**Screening crystals of four elements by formation energy**

This entry searches 12 crystals of four elements for one whose formation energy is -3.36 eV/atom to within 0.10 eV/atom. Candidates are calculated one after another with MACE-MPA-0, using MACE.

Earlier calculations give the mean nearest-neighbour distance of each candidate, as listed in the table below.

| candidate | mean nearest-neighbour distance (Å) |
|---|---|
| Cs4CdPb3Br12 (Im-3m) | 3.172 |
| CsRb5Au2Ge8 (Pmm2) | 2.941 |
| YNbSi2O8 (I-4m2) | 1.740 |
| La2HfZnO6 (Fm-3m) | 2.195 |
| LaLuMgO4 (Aem2) | 2.079 |
| La2SnPbO6 (I4/m) | 2.175 |
| ZrNb2MoN4 (P2/m) | 2.221 |
| Zr3Nb2Cr3N8 (Pm) | 2.139 |
| LiGaNi3Cu3 (Amm2) | 2.518 |
| CsCaIBr2 (Pmma) | 3.126 |
| CoNi2Ru2Si10 (Imm2) | 2.361 |
| Li2GaInO4 (P2/m) | 2.110 |

The choice is guided by earlier results for crystals of four elements, in which the mean nearest-neighbour distance and the formation energy mostly rise together.

Starting with ZrNb2MoN4, the calculation gives -0.89 eV/atom.

Since the result lies above the target, the next candidate should have a smaller mean nearest-neighbour distance. The crystal LaLuMgO4, with 2.079 Å, gives -3.33 eV/atom.

The result lies within the allowed deviation from the target, and this crystal ends the search.